Among 11 crystals that contain selenium, which one has an elastic constant C11 equal to 67.0 GPa, to within 1.0 GPa? We answer this by calculating the elastic constant C11 of candidates in turn, using SevenNet-l3i5+D3(BJ) in SevenNet 0.13.0. The table below gives the volume per atom of each candidate, taken from earlier calculations.

```
candidate      structure  volume per atom (Å³)
Zn2Cd5HgSe8         P3m1                  27.4
HfSe2          CdI2 type                  24.5
LaAgSeO             P3m1                  23.1
Zn4Cd3Se3S4          R3m                  23.2
Ga4Se3S             P3m1                  23.9
BiSbTeSe2           R-3m                  28.9
Al4TeSeS2           P3m1                  24.8
Al2Ga6TeSe7         P3m1                  25.3
MgSe         zinc blende                  25.9
Ga4TeSe3            P3m1                  26.2
MgZnSe2              R3m                  24.3
```

Among crystals that contain selenium, a larger volume per atom has mostly gone with a lower elastic constant C11 in earlier results, and this guides which candidate to try. We begin with HfSe2, and its elastic constant C11 is found to be 100.3 GPa. Too high, so a larger volume per atom is wanted. We take BiSbTeSe2 (28.9 Å³), which yields 65.4 GPa. Since the value is too low, we choose Zn2Cd5HgSe8, with a smaller volume per atom of 27.4 Å³, and obtain 67.1 GPa. With this result we have found the crystal sought, and the search ends.